**Searching among crystals of space group P3m1 for a wanted Fermi velocity**

Among 8 crystals of space group P3m1, one with a Fermi velocity of 4.6 ×10⁵ m/s is wanted. Results within 0.2 ×10⁵ m/s count as a match. The Fermi velocity comes from PBE calculations in Elk 10.4.9, done for one candidate after another. The atomic positions and cells were relaxed with PBEsol beforehand.

The table below shows the known mean atomic mass of each candidate.

```
candidate,mean atomic mass (u)
TiWN,82
TiCrN,38
TiMoN,53
InAu,156
InNiAg2,97
ZnInNiBi,112
ZnCuO2,40
ZrNbSi,71
```

We use a trend to guide the search. For crystals of space group P3m1, earlier results link a higher mean atomic mass to a higher Fermi velocity in most cases. First, TiWN is calculated. The result is 5.4 ×10⁵ m/s. The last result is above the target. So I looked for a lower mean atomic mass. ZrNbSi has a mean atomic mass of 71 u and gives 4.5 ×10⁵ m/s. The result lies within the tolerance. This crystal is the answer, found after two runs.